The maximum gap near the Fermi level of 12 point defects in crystals that contain magnesium is calculated one by one with PBEsol (VASP) until one reaches 0.83 eV within 0.09 eV.

From earlier calculations, change in volume per atom is already available for each candidate:

| candidate | crystal structure | defect | change in volume (%) |
|---|---|---|---|
| MgSiO3 | C2/m | 16.7% Sb | 10.4 |
| Mg4Si2GeSnN8 | P1 | Ga-doped, cell of 32 atoms | 1.8 |
| Mg4Se3S | Pm | Sb-doped, cell of 32 atoms | 2.6 |
| MgZn2CdO4 | Amm2 | Mn-doped, cell of 32 atoms | 0.3 |
| Mg2Cd4TeSe5 | P3m1 | Be-doped, cell of 48 atoms | -1.6 |
| Mg2OsH6 | Fm-3m | Sr-doped, cell of 36 atoms | 6.2 |
| Mg2HgTe2Se | I-4m2 | Au-doped, cell of 30 atoms | -0.9 |
| Mg3ZnO4 | Pmm2 | 8.33% Li, +0.75% biaxial strain in the (010) plane | -0.8 |
| Mg2ZnO3 | P-3m1 | Ga-doped, cell of 24 atoms | 2.1 |
| Mg4Zn3O7 | R-3m | 11.1% Au | 2.3 |
| MgSe | zinc blende | 3.7% I | 1.0 |
| MgCr2O4 | spinel | 12.5% Mn | 0.4 |

Guide for the search: in earlier results for point defects in crystals that contain magnesium, maximum gap near the Fermi level mostly rises with change in volume per atom, a larger change in volume per atom going with a larger maximum gap near the Fermi level. Run 1, MgCr2O4 with 12.5% Mn: maximum gap near the Fermi level 0.20 eV. To bring the result up, Mg4Zn3O7 with 11.1% Au is calculated next, with a larger change in volume per atom of 2.3 %. It gives 0.87 eV. This crystal fits. No further candidates checked.